The task was to find the pressure at which the lattice parameter a of Ga2In3As3P2 (R3m) reached 4.110 Å, within 0.003 Å. This was determined with GFN1-xTB calculations in tblite. No runs could be made outside the settings 0, 1, 2 and 3 GPa.

The first run, at 3 GPa, gave 4.065 Å. Because pressure usually shortens the lattice parameters, and because the value so far was too low, the search continued with 2 GPa. This run gave 4.086 Å.

By linear estimate from the two latest runs, the target lay near 0.9 GPa. The next run used 1 GPa and gave 4.109 Å. The tolerance was met, and the search ended here.